One candidate at a time, the maximum zone-centre phonon frequency without LO shift of 10 crystals that contain niobium is calculated with PBE+D3(BJ) in the unnamed code until one comes to 240 cm⁻¹ within 7 cm⁻¹.

Known values of mean atomic mass for all candidates are as follows.

```
candidate  structure  mean atomic mass (u)
Nb2WMoS8        Pmm2                  60.2
NbPtSe4         P2/m                 100.6
ScNbSe4        P-6m2                  75.6
ZrNb2SnS8       P3m1                  54.4
Ba2NbAlO6      Fm-3m                  49.1
NbMoS4         P-6m2                  52.8
NbTe2      CdI2 type                 116.0
NbPI           P-6m2                  83.6
LuNbSe4        P-6m2                  97.3
NbSe2      CdI2 type                  83.6
```

In crystals that contain niobium, as earlier results show, a lower maximum zone-centre phonon frequency without LO shift mostly accompanies a higher mean atomic mass. The search uses this as a guide.

Candidate one is NbSe2: 310 cm⁻¹. The last result is too high, so a crystal with a higher mean atomic mass comes next: LuNbSe4, at 97.3 u. It gives 266 cm⁻¹. A straight line through the last two results puts the target at a mean atomic mass of about 105.4 u. Of those left, NbPtSe4 comes nearest (100.6 u) and gives 241 cm⁻¹. That matches the target of 240 cm⁻¹ within the tolerance, so this is the crystal looked for, found after three runs.